### Selecting among crystals that contain gallium by their formation energy

The question here is which of 11 crystals that contain gallium has a formation energy of -0.72 eV/atom to within 0.02 eV/atom. We calculate the formation energy candidate by candidate with HSE06, using VASP.

The following table collects the mean nearest-neighbour distance for each candidate, as obtained in earlier calculations.

| candidate | structure | mean nearest-neighbour distance (Å) |
|---|---|---|
| Al3GaTe2S4 | Cm | 2.34 |
| GaHO2 | R-3m | 1.98 |
| Ga2TeS2 | I4_1md | 2.35 |
| GaB3N4 | P-43m | 1.64 |
| Al7GaP4N4 | P1 | 2.02 |
| Ga2Te3 | Cc | 2.60 |
| Ga4CdSb4Se | R3m | 2.62 |
| ScAlGa2O6 | R3 | 1.92 |
| GaInSb2 | P3m1 | 2.71 |
| GaInCuAgSe4 | I-4 | 2.48 |
| Al2Ga4Sb3P3 | P3m1 | 2.46 |

We are guided by earlier results for crystals that contain gallium, in which a larger mean nearest-neighbour distance mostly came with a higher formation energy.

1. The first candidate is Al2Ga4Sb3P3, with a formation energy of -0.30 eV/atom.
2. The result exceeds the target, which points to a smaller mean nearest-neighbour distance. We therefore take Al3GaTe2S4 (2.34 Å) and obtain -0.92 eV/atom.
3. Drawing a straight line through the last two points, we expect the target at a mean nearest-neighbour distance of roughly 2.38 Å. Ga2TeS2, at 2.35 Å, is the nearest of those remaining and gives -0.68 eV/atom.

At this point the search ends without a match. Going by the results so far and the rule that guided the search, the crystal we are looking for should have a mean nearest-neighbour distance between 2.34 Å and 2.35 Å, yet none of the untried candidates falls in that range. The closest we came was Ga2TeS2, with -0.68 eV/atom.